For 14 crystals that contain gallium, the aim was to find one with a formation energy of -1.729 eV/atom, within 0.080 eV/atom. The formation energy was obtained one candidate at a time, with PBEsol+D3(BJ) in SIESTA. For each candidate the mean nearest-neighbour distance was known beforehand from earlier calculations, as shown in the following table.

```json
[
  {"candidate": "Ga2TeSe", "structure": "P-3m1", "mean nearest-neighbour distance (Å)": 2.4955},
  {"candidate": "Ga4SbAsP2", "structure": "R3m", "mean nearest-neighbour distance (Å)": 2.3989},
  {"candidate": "Ga5As2P3", "structure": "I-4m2", "mean nearest-neighbour distance (Å)": 2.3808},
  {"candidate": "GaHgSbS", "structure": "R3m", "mean nearest-neighbour distance (Å)": 2.4488},
  {"candidate": "Ga2SeS", "structure": "P-6m2", "mean nearest-neighbour distance (Å)": 2.3968},
  {"candidate": "LuAlGa2O6", "structure": "Cm", "mean nearest-neighbour distance (Å)": 1.8650},
  {"candidate": "GaInH6N2F6", "structure": "Cm", "mean nearest-neighbour distance (Å)": 1.4776},
  {"candidate": "GaInS2", "structure": "R3m", "mean nearest-neighbour distance (Å)": 2.4334},
  {"candidate": "Al4GaAs3P2", "structure": "I-4m2", "mean nearest-neighbour distance (Å)": 2.4077},
  {"candidate": "AlGa2InO6", "structure": "Cm", "mean nearest-neighbour distance (Å)": 1.8629},
  {"candidate": "Ga3AlAs4", "structure": "P-43m", "mean nearest-neighbour distance (Å)": 2.4458},
  {"candidate": "Ga2O3", "structure": "Cmcm", "mean nearest-neighbour distance (Å)": 1.9750},
  {"candidate": "Ga3InO6", "structure": "Cm", "mean nearest-neighbour distance (Å)": 1.8948},
  {"candidate": "AlGa3P4", "structure": "P-43m", "mean nearest-neighbour distance (Å)": 2.3491}
]
```

Among crystals that contain gallium, earlier results indicate that the formation energy is mostly higher where the mean nearest-neighbour distance is larger. This served as a guide in the search. For Al4GaAs3P2, the first candidate, the formation energy came out as -0.396 eV/atom. The result exceeded the target, and Ga3InO6, whose mean nearest-neighbour distance was 1.8948 Å, was chosen for its smaller mean nearest-neighbour distance. It gave -1.887 eV/atom. By a linear estimate through the last two results, the target lies at a mean nearest-neighbour distance of about 1.9492 Å. Among the remaining candidates, Ga2O3 is closest, at 1.9750 Å, and gave -1.796 eV/atom. The tolerance is met, so this is the crystal that was being looked for.